We want the biaxial strain in the (0001) plane that brings the volume per atom of CdGeN2 (R3m) to 14.02 Å³. A deviation of up to 0.04 Å³ is accepted. The runs use PBE, in VASP. Runs are only possible at -1, 0, +1 and +2 %.

Run one, at +2 %, returns 14.50 Å³. The current value is too high. It is known that stretching a crystal usually gives it more volume. This points towards +1 %, which gives 14.30 Å³. On a straight line through the last two results, the target lies at about −0.4 %. At 0 %, the nearest available setting, we get 14.10 Å³. We have not gone far enough. The next run is at −1 %, a step further on. It returns 13.90 Å³. We stop here with no setting found. Between the neighbours −1 % and 0 %, the results straddle 14.02 Å³. Neither is within the tolerance. 0 % is nearest, giving 14.10 Å³. A straight line through both results hits the target at around −0.4 %.